### Tuning the mean nearest-neighbour distance of La2O3 (P-3m1) through the pressure

We look for the pressure that brings the mean nearest-neighbour distance of La2O3 (P-3m1) to 2.379 Å, with a tolerance of 0.002 Å. The calculations use PBEsol as implemented in VASP 6.6.1. The choice is restricted to the settings 0, 3, 6 and 9 GPa, since runs are possible at these values only.

We start at 0 GPa, which gives 2.418 Å. It is well established that pressure usually brings the atoms closer together. With the current value too high, the sensible next choice is 6 GPa, and it yields 2.391 Å. A linear estimate through the two most recent results points to about 8.7 GPa. At 9 GPa, the nearest setting available, we get 2.380 Å. This meets the tolerance, and the search ends here, having taken three runs in total.